Tuning the volume per atom of ScGeSbTe4 (Cmme) by biaxial strain in the (001) plane

Search for the biaxial strain in the (001) plane that brings the volume per atom of ScGeSbTe4 (Cmme) to 30.35 Å³, within 0.04 Å³, using MACE-MPA-0 calculations in MACE. The available settings are -0.8, 0, +0.8 and +1.6 %. No runs are possible between or beyond them.

At 0 % the result is 30.64 Å³. As the value is too high and stretching a crystal usually gives it more volume, the search moves to -0.8 %. This gives 30.35 Å³. Inside the tolerance, so search finished. Total: two runs.